Which of 16 crystals of space group C2 reaches a band gap of 0.716 eV, within 0.100 eV? We answer this with PBEsol in GPAW 26.7.0, calculating one candidate at a time.

Earlier calculations give the mean nearest-neighbour distance of each candidate, listed below.

| candidate | mean nearest-neighbour distance (Å) |
|---|---|
| Zn2Sn2AsP3 | 2.41 |
| W2MoSi3Ge3 | 2.60 |
| ZnCdHgS3 | 2.41 |
| AlIn3Hg2Te8 | 2.75 |
| In4AgAuSn4 | 2.84 |
| GaAg2BSe2S2 | 2.16 |
| Li2In2SeS3 | 2.45 |
| SiGeSn2O8 | 1.75 |
| Ti2RuSeS2 | 2.41 |
| Ti2GaSeS2 | 2.47 |
| TiC3O8 | 1.41 |
| LaYTaNbO8 | 1.97 |
| Cd2Ge2Bi2AsP | 2.53 |
| W2Mo4Si3 | 2.41 |
| SiCO4 | 1.41 |
| HfTaSi2Ge2 | 2.62 |

Among crystals of space group C2, a larger mean nearest-neighbour distance mostly goes with a smaller band gap, according to earlier results. The search uses this to pick candidates. First, we calculate LaYTaNbO8 and obtain 3.680 eV. To bring the value down, the next candidate is AlIn3Hg2Te8, with a larger mean nearest-neighbour distance of 2.75 Å. It gives 0.654 eV. With this result inside the tolerance, the search is complete.